The task is to find the strain along [11-20] under uniaxial stress at which LiTaO3 (R3c) has a uniaxial stress of -1.169 GPa, to within 0.200 GPa. Each run uses PBEsol in VASP. Runs can only be done at -1, -0.5, +0.5 and +1 %. Nothing in between is available.

We start at -1 % and obtain -2.031 GPa. We know that more stretching needs more tensile stress. With the value so far too low, the next setting to try is -0.5 %. It gives -1.030 GPa. This meets the tolerance, which ends the search after two runs.